Screening of crystals of 5 elements for a target density

This record covers a search among 10 crystals of 5 elements for a density of 5.832 g/cm³ within 0.100 g/cm³. The density of each candidate was calculated individually, using LDA in CP2K.

The candidates and their known mean atomic mass were as follows.

```
candidate,mean atomic mass (u)
Al2Ga3InP3N3 (P31m),43
GeSnSb4Te2S6 (Cm),80
Mg2ZnCd3Se2S4 (P3m1),61
Y3AlGa3InN8 (Pm),46
MgZnSiGeP4 (I-4),39
YAl2Ga2InP6 (Cm),49
AlGaIn2AsN3 (Amm2),55
Cd2Hg8TeSeS8 (Pm),115
Co3Ni3Sn4Te2S2 (Cm),82
Sc4Sb3AsTe4Se8 (R3m),88
```

Among crystals of 5 elements, earlier data showed mean atomic mass and density mostly rising together: a higher mean atomic mass usually meant a higher density. Candidates were picked accordingly.

The initial candidate, Cd2Hg8TeSeS8, yielded a density of 7.361 g/cm³. With the result too high, the search moved to a lower mean atomic mass: Sc4Sb3AsTe4Se8 (88 u), which gave 5.806 g/cm³. The search ended with Sc4Sb3AsTe4Se8, whose result of 5.806 g/cm³ met the target. It required two runs in all.